Which of 10 crystals that contain bismuth has a minimum direct gap of 1.89 eV within 0.10 eV? The minimum direct gap is calculated with HSE06@PBE in GPAW, one candidate at a time. The structures had been relaxed with PBE+D3(BJ) before these calculations.

The mean atomic mass of each candidate is already known:

```
candidate             structure  mean atomic mass (u)
Bi2Sb2Te3S3                C2/m                114.05
Bi2Sb2Te2SeS3                Pm                109.18
BiF5                       I4/m                 50.66
AlBiO3         cubic perovskite                 56.79
AuBiBr4                    Cmmm                120.93
AuBiCl4                    Cmmm                 91.29
AlBiO3                      R3m                 56.79
AuBiF4                     Cmmm                 80.32
Bi2Sb2Te5Se                  Pm                137.85
BiSeS                      C2/m                106.67
```

Among crystals that contain bismuth, a higher mean atomic mass has mostly gone with a smaller minimum direct gap in earlier results. The choice is guided by this.

First, AlBiO3 (cubic perovskite) is calculated, giving 3.04 eV. This is too high, so a crystal with a higher mean atomic mass follows: AuBiF4 (80.32 u), which gives 1.98 eV. It is thus the crystal sought, identified after two runs.